The question is at which pressure the lattice parameter b of PtMoS4 (P2/m) reaches 3.4122 Å, within 0.0010 Å. It is answered by rev-vdW-DF2 calculations in CP2K. Runs may be carried out at 0, 0.5, 1 and 2 GPa, and at no other settings.

At 1 GPa, a value of 3.4013 Å is found in the first run.

Because pressure usually shortens the lattice parameters, a value that is too low indicates on which side the next setting should lie. The setting 0 GPa was taken and yielded 3.4122 Å.

With this, the target of 3.4122 Å is met within the tolerance, and the search is ended.